This section asks which biaxial strain in the (001) plane gives ZrHfGe2O8 (I-4) a band gap of 4.135 eV, within 0.020 eV. Each run is a PBEsol calculation in Quantum ESPRESSO 7.5. We can run calculations at -1.5, -0.75, 0, +0.75 and +1.5 %, and at no other settings.

At 0 %, the starting point, the result is 4.059 eV. The result lies below the target. To learn which way to go, we add a run at +1.5 %, which gives 3.864 eV. A linear estimate through the two most recent results points to about -0.58 %. At -0.75 %, the nearest setting available, we get 4.125 eV. The result falls within the tolerance, which completes the search in three runs.